Target shear modulus: a search among crystals that contain mercury

Goal: find among 10 crystals that contain mercury one with a shear modulus of 15.97 GPa within 0.60 GPa. Candidates are calculated one after another using Stillinger-Weber in LAMMPS. Earlier calculations give the volume per atom for every candidate. These values are listed here.

```
candidate            volume per atom (Å³)
ZnCd2HgSe2S2 (Aem2)                 25.01
Cd2Hg5S7 (R3m)                      25.05
Hg4Se3S (P-43m)                     27.35
Hg8Te4SeS3 (P3m1)                   29.47
Cd2Hg2Te3Se (P3m1)                  32.39
Cd4HgSe2S3 (R3m)                    26.02
Hg2SeS (Pmc2_1)                     26.58
Hg4SeS3 (Cm)                        25.83
Cd3Hg3Se2S4 (Cm)                    25.92
ZnCd2HgS4 (P3m1)                    23.51
```

Known trend for crystals that contain mercury: as volume per atom rises, shear modulus mostly falls. The choice of candidates follows this.

First: Hg4SeS3. Result: 22.70 GPa.

That is too high. Next comes a crystal with a larger volume per atom: Hg4Se3S, at 27.35 Å³. It gives 19.98 GPa.

A straight line through the last two results puts the target at a volume per atom of about 29.59 Å³. Hg8Te4SeS3 comes nearest among those left, at 29.47 Å³. It gives 16.03 GPa.

This crystal fits. The search is complete after three runs.